For HfTi2Pb3O9 (Cmmm), the pressure giving a lattice parameter c of 4.0212 Å, within 0.0030 Å, is located through MACE-MPA-0+D3(BJ) calculations in MACE 0.3.16. Runs are possible only at 0, 2, 4, 6 and 8 GPa.

The search begins at 4 GPa, with a result of 4.0062 Å. The value is too low. Since pressure usually shortens the lattice parameters, the next run uses 0 GPa, which gives 4.0338 Å. The last two runs, joined by a straight line, meet the target at roughly 1.8 GPa. The next run is at 2 GPa: 4.0198 Å. The target is met within the tolerance, which ends the search.